**ZnSn3O4 (I4mm): finding the strain along [001] under uniaxial stress that gives a wanted refractive index**

This entry tracks a search for the strain along [001] under uniaxial stress that brings the refractive index of ZnSn3O4 (I4mm) to 2.711, within 0.005, using PBE+D3(BJ) calculations in VASP. Calculations are available only at the following settings: -2, -1, 0, +1 and +2 %.

The search begins at 0 %, which gives 2.733. Too high so far, and one point is not enough to choose a direction. The second run, at +2 %, gives 2.686. A straight-line estimate through the last two runs lands at about +0.9 %. Since +1 % is the nearest available setting, that was run next, giving 2.709. The search is finished: the result lies within the tolerance, reached in three runs.